The question addressed here is at which share of Cu replaced by Ag the mean nearest-neighbour distance of MgCu2 (cubic Laves) reaches 2.7399 Å, within 0.0100 Å. It is answered by WC calculations in SIESTA 5.4.2. Only the settings 0, 25, 50, 75 and 100 % are accessible to the calculations.

At 100 %, the first calculation yields 2.8798 Å. The search began at an extreme of the available settings. The value obtained there was too high, which leaves only settings on one side. Of these, 50 % is taken next and gives 2.6793 Å. The straight line through the two most recent results meets the target at roughly 65 %. At 75 %, the nearest setting that can be used, the calculation gives 2.7405 Å. Since this is within the tolerance, the search terminates here, having required three runs.

A complete record of the runs described above, in the order in which they were made, is given in the following table.

<table>
<tr><th>share replaced (%)</th><th>mean nearest-neighbour distance (Å)</th></tr>
<tr><td>100</td><td>2.8798</td></tr>
<tr><td>50</td><td>2.6793</td></tr>
<tr><td>75</td><td>2.7405</td></tr>
</table>